To find the strain along [001] under uniaxial stress at which TiPtSi (half-Heusler) has a uniaxial stress of −0.598 GPa (within 0.100 GPa), I did a series of RPBE runs with ABINIT. We can run at -1, -0.5, +0.5 and +1 %, but not at anything in between or beyond those.

At +0.5 %, the starting point, the result was 0.606 GPa. Because more stretching needs more tensile stress, a value that is too high tells you which side of the range to search. I therefore went to −0.5 % and got −0.613 GPa. That falls within the tolerance, so no further runs were needed. Exactly −0.598 GPa would, by interpolation between the runs, correspond to about −0.488 %.